This search runs through 11 crystals of space group C2/m to find a density of 11.28 g/cm³, allowing 0.20 g/cm³. Calculations with MACE-MPA-0 in MACE 0.3.16 are done for one crystal at a time.

Listed below is the mean atomic mass, already available, for each candidate.

```
candidate   mean atomic mass (u)
Mg6ZnSnSe8                    60
ZrGeO4                        38
NiCu6                         63
V2NiS4                        41
ZrNbCo4Si4                    53
HgPb4Te5                     167
ScCN                          24
Al2CuB6                       20
Sr2HfSnO6                     57
HfNb                         136
Hf4Al6CuAu                    95
```

For crystals of space group C2/m, earlier results indicate that the density is mostly higher where the mean atomic mass is higher. This serves as a guide.

Sr2HfSnO6 is calculated first and gives a density of 6.85 g/cm³.

This is too low, so a crystal with a higher mean atomic mass is next: HfNb, with 136 u. It gives 11.17 g/cm³.

The result matches the target of 11.28 g/cm³ within the tolerance. This crystal is the one looked for.